The task is to find, among 14 crystals that contain lithium, a crystal whose density is 4.9 g/cm³. A deviation of 0.2 g/cm³ is allowed. The calculations use PET-MAD-S 1.6 in UPET 0.3.1, one crystal after another.

Each candidate comes with a known mean atomic mass, shown in the table.

| candidate | structure | mean atomic mass (u) |
|---|---|---|
| LiGaAg2 | Heusler | 73.10 |
| Li4InAgSn2 | R-3m | 60.98 |
| LiIn2CuTe4 | I-4 | 101.32 |
| KLi3H8N4 | I-4 | 7.75 |
| Li2GaPd | F-43m | 47.51 |
| LiZn5 | P-62m | 55.64 |
| SrLi2CdSb2 | Pmc2_1 | 76.24 |
| LiCuBrCl | P3m1 | 46.46 |
| Li2WGeSe6 | R3 | 74.42 |
| Li2AlPd | F-43m | 36.82 |
| LiAg5Pb2 | Pm | 120.09 |
| Li2MgSb | P6_3/mmc | 39.99 |
| LiVO2 | R-3m | 22.47 |
| LiInF4 | Cmmm | 32.96 |

For crystals that contain lithium, earlier results link the two properties: a higher mean atomic mass mostly comes with a higher density. This tells us which candidate to try.

The first candidate is LiIn2CuTe4. Its density comes out as 5.3 g/cm³. The value exceeds the target. Next is SrLi2CdSb2, with a lower mean atomic mass, namely 76.24 u. The calculation gives 4.8 g/cm³. This crystal meets the target of 4.9 g/cm³. We stop after two runs.